## Screening single layers for a target ionisation energy

From a set of 8 single layers, a crystal with an ionisation energy of 8.5 eV is sought, with a tolerance of 0.1 eV. The ionisation energy is computed for one candidate at a time using HSE06 in Quantum ESPRESSO. The crystal structures used in these calculations had previously been relaxed with r2SCAN+D3(BJ).

Earlier calculations provide the band gap for every candidate, as summarised in the following table.

| candidate | band gap (eV) |
|---|---|
| SiP | 2.6 |
| ScAlCl6 | 5.4 |
| CdCl2 | 5.2 |
| TiS3 | 1.1 |
| ZrS2 | 2.0 |
| BeCl2 | 7.3 |
| MoS2 | 2.2 |
| ZrNCl | 2.9 |

In earlier results for single layers, those with a larger band gap have mostly shown a higher ionisation energy. The search makes use of this relation when selecting candidates. For SiP, the first crystal considered, the calculation gives 6.3 eV. As the result is too low, a candidate with a larger band gap is taken next. For BeCl2 (7.3 eV), the calculation gives 8.5 eV. This crystal meets the criterion, and no further candidates need to be examined.